The task is to find which of 8 crystals that contain sulfur comes to a minimum direct gap of 1.6 eV, allowing 0.1 eV. The candidates are calculated with r2SCAN in VASP 6.6.1, one at a time. The crystal structures used here had been relaxed beforehand with a different method, PBE. For every candidate, the mean atomic mass is already available, as shown below.

```
candidate,mean atomic mass (u)
Pb7Se3S4 (R-3m),130
AgAu3S2 (C2/m),127
Cd5Te2S3 (I-4m2),91
Mg3TeSeS (Imm2),52
MgSO (R3),24
AlGaS3 (R-3),39
AlInS3 (P6_3/mmc),48
Cd6TeSe2S3 (P3m1),88
```

Among crystals that contain sulfur, the minimum direct gap has mostly been found to decrease as the mean atomic mass becomes higher in earlier results, so this helped decide which candidate to try next. The search starts with Cd6TeSe2S3, which gives 0.2 eV. This is too low, so the next candidate has a lower mean atomic mass: MgSO, with 24 u. It gives 2.5 eV. The last two results give a straight line. The target lies at a mean atomic mass of about 49 u. Of the candidates left, AlInS3 is closest (48 u). It gives 1.6 eV. This result is close enough to the target of 1.6 eV, so the search ends with this crystal after three runs.